**Searching over the strain along [0001] under uniaxial stress for a wanted transverse strain in Sn3Te2Se (P-3m1)**

We look for the strain along [0001] under uniaxial stress that brings the transverse strain of Sn3Te2Se (P-3m1) to -0.16 % (tolerance 0.03 %), calculating with r2SCAN in VASP. Only a fixed set of settings can be run here: -1, -0.5, +0.5 and +1 %.

We start at +1 % and get -0.31 %. We are too low at the moment. Since a crystal that is stretched in one direction usually shrinks across it, -0.5 % is the sensible next step. It comes out at 0.16 %. The linear estimate from the last two runs is about +0.52 %. The closest available setting is +0.5 %, and it gives -0.15 %. This meets the target, and we stop.